Among 13 films that contain tin, the aim is to find one with an electron affinity of 5.769 eV, within 0.100 eV, by calculating the electron affinity with PBEsol in VASP 6.6.1 for one candidate after another.

For each candidate, earlier calculations give the band gap shown in the table.

```json
[
  {"candidate": "KSn2AsBr2(11-20)", "crystal structure": "P-6m2", "film": "8.3 Å", "band gap (eV)": 0.504},
  {"candidate": "Ge5Sn(100)", "crystal structure": "I-4m2", "film": "6.2 Å, H-capped", "band gap (eV)": 0.827},
  {"candidate": "MgSnPbSe3(11-20)", "crystal structure": "P3m1", "film": "4.1 Å", "band gap (eV)": 1.865},
  {"candidate": "Zn2GeSn2O8(100)", "crystal structure": "C2/m", "film": "15.6 Å", "band gap (eV)": 1.794},
  {"candidate": "SnPb4Te3S2(11-20)", "crystal structure": "R-3m", "film": "4.4 Å", "band gap (eV)": 1.217},
  {"candidate": "SiGe4Sn(11-20)", "crystal structure": "P3m1", "film": "8.2 Å, H-capped", "band gap (eV)": 0.914},
  {"candidate": "Mg3ZnSn2O6(100)", "crystal structure": "–", "film": "13 Å, Sn at the surface", "band gap (eV)": 1.712},
  {"candidate": "Si2GeSn(11-20)", "crystal structure": "R3m", "film": "10.2 Å, H-capped", "band gap (eV)": 0.849},
  {"candidate": "ZnSnTeSe(11-20)", "crystal structure": "R3m", "film": "10.2 Å", "band gap (eV)": 1.013},
  {"candidate": "SnO2(001)", "crystal structure": "rutile", "film": "4.8 Å", "band gap (eV)": 0.486},
  {"candidate": "Ge3Sn3S4O8(001)", "crystal structure": "–", "film": "8 Å, S at the surface", "band gap (eV)": 0.470},
  {"candidate": "Ge2SnTe3(010)", "crystal structure": "Cm", "film": "4.2 Å", "band gap (eV)": 0.435},
  {"candidate": "Sn2SeS3(110)", "crystal structure": "Imm2", "film": "10.5 Å", "band gap (eV)": 0.650}
]
```

For films that contain tin, earlier results indicate that the electron affinity is mostly smaller where the band gap is larger. The search uses this as a guide.

The search starts with ZnSnTeSe(11-20), which gives 3.814 eV.

The value falls short, so the choice falls on a smaller band gap: Ge3Sn3S4O8(001) (0.470 eV) yields 5.751 eV.

Since this is within the tolerance of the target value, this crystal is the one that was looked for, found after two runs.